**Ge7SnTe3Se5 (Pm): adjusting the share of Te replaced by S to match a given band gap**

In this exercise we ask at which share of Te replaced by S the band gap of Ge7SnTe3Se5 (Pm) reaches 0.78 eV, within 0.02 eV. We answer it with rev-vdW-DF2 calculations in VASP. Only the settings 0, 33.3, 66.7 and 100 % are open to us, so we work with these.

At 66.7 %, the first calculation gives 0.63 eV. That is too low. From one run we cannot tell which way to go, so we try 0 % next. It gives 0.38 eV. That moved us away from the target. We turn around and run 100 %, which gives 0.78 eV. We are within the tolerance now, and the search stops.